The question for GaFe2P (P2_1) is at which biaxial strain in the (001) plane its density of states near the Fermi level reaches 0.787 states/eV per atom, within 0.006 states/eV per atom. We answer it with PBEsol calculations in VASP 6.6.1. The setup allows runs at 0, +1.5, +3 and +4.5 % only, and nothing in between.

Our first calculation was done at 0 %. It gives 0.828 states/eV per atom. The first run already used the setting at the end of the range, and its value came out too high. Only settings on one side remain, so the next run used +3 %, which gave 0.747 states/eV per atom. A linear estimate from the two most recent runs gives about +1.5 %. The nearest available setting is +1.5 %, which yields 0.790 states/eV per atom. This result is inside the tolerance, so the search is complete.